**Finding the strain along [010] under uniaxial stress that gives TaNb2V3N6 (Pm) a set mean nearest-neighbour distance**

At which strain along [010] under uniaxial stress does TaNb2V3N6 (Pm) reach a mean nearest-neighbour distance of 2.094 Å, within 0.001 Å? PBEsol calculations in VASP 6.6.1 answer this. The available settings are -3, -2, -1 and 0 %, and no others.

A first run at 0 % yields 2.098 Å. Stretching a crystal usually moves its atoms apart. With the value too high, the search moves to -1 %, which gives 2.096 Å. Drawing a straight line through the last two results gives roughly -2.0 %. The closest setting, -2 %, yields 2.094 Å. This matches 2.094 Å within the tolerance. The search ends after three runs.